## Searching crystals that contain cadmium for a target effective electron mass

To find an effective electron mass of 0.161 mₑ within 0.008 mₑ among 10 crystals that contain cadmium, the candidates are calculated one by one with MS2 in GPAW. The structures were taken from an earlier relaxation with PBEsol.

The minimum direct gap of the candidates, as obtained in earlier calculations, is summarised in the following table.

| candidate | minimum direct gap (eV) |
|---|---|
| MgZn8CdO10 (P3m1) | 0.316 |
| CdCO3 (R-3c) | 3.979 |
| ZnAl4CdO8 (F-43m) | 3.424 |
| CdSnO3 (R-3) | 1.437 |
| Na2Cd3Te4 (P-43m) | 1.274 |
| ZnCd2Te2Se (P3m1) | 0.429 |
| ZnIn4CdO8 (F-43m) | 1.338 |
| Na2Cd3Se4 (P-43m) | 1.345 |
| ZnCdSn2O6 (R3) | 1.543 |
| ZnGa4CdO8 (F-43m) | 2.127 |

The choice of candidates is guided by earlier results for crystals that contain cadmium, in which a larger minimum direct gap mostly coincides with a larger effective electron mass.

For CdCO3, the first candidate, the calculation gives 0.556 mₑ. Because the result is too high, MgZn8CdO10 is calculated next. Its minimum direct gap of 0.316 eV is smaller, and it yields 0.160 mₑ. This crystal matches the target 0.161 mₑ, so the search stops here after two runs.